The aim is to find, among 10 films that contain tungsten, one with a surface energy of 3.31 J/m² (tolerance 0.07 J/m²). Each candidate is calculated in turn with PBEsol in VASP. Earlier calculations give the mean nearest-neighbour distance of each candidate:

```
candidate       crystal structure    film  mean nearest-neighbour distance (Å)
BaWO4(110)               I4_1/amd  11.3 Å                                1.931
W3Si4Ge2(010)                Fmm2  20.6 Å                                2.571
W2Mo(010)                    Fmmm   6.7 Å                                2.663
Ti2WMoC4(010)                C2/m   4.6 Å                                2.079
WMo(010)                     Cmme   8.9 Å                                2.658
TaNbW2Si8(010)               Cmm2   8.0 Å                                2.530
YWN3(001)                    C2/c   8.7 Å                                1.922
TaWMo3(010)                    Cm   8.9 Å                                2.650
RhW(100)                     Pmma   6.6 Å                                2.643
TaWMo(100)                   Fmm2   7.9 Å                                2.606
```

Earlier results for films that contain tungsten show that those with a larger mean nearest-neighbour distance mostly have a higher surface energy, which guides the choice.

1. We start with TaWMo3(010), which gives 3.17 J/m².
2. Below the target, hence W2Mo(010) next, whose mean nearest-neighbour distance of 2.663 Å is larger. Result: 3.48 J/m².
3. Too high. Next is WMo(010), with the smaller mean nearest-neighbour distance of 2.658 Å, giving 3.31 J/m².

The target, 3.31 J/m², is met within tolerance, so the search ends with this crystal after three runs.